## Finding the pressure that gives WSe2 (P6_3/mmc) a target change in volume per atom

Using LDA as run in VASP 6.6.1, calculations are performed for WSe2 (P6_3/mmc) at several values of the pressure until its change in volume per atom lies within 0.10 % of -3.58 %. It should be kept in mind that the runs are restricted to the settings 0.5, 1, 1.5 and 2 GPa.

The first calculation, at 1 GPa, gives -2.03 %. The value lies above the target. Since one run alone does not indicate the direction to take, a second calculation is done at 1.5 GPa, which gives -2.86 %. By a linear estimate from the two most recent runs, the target lies at about 1.93 GPa. The calculation at the nearest available setting, 2 GPa, gives -3.61 %. This result lies close enough to the target, so no further runs are needed.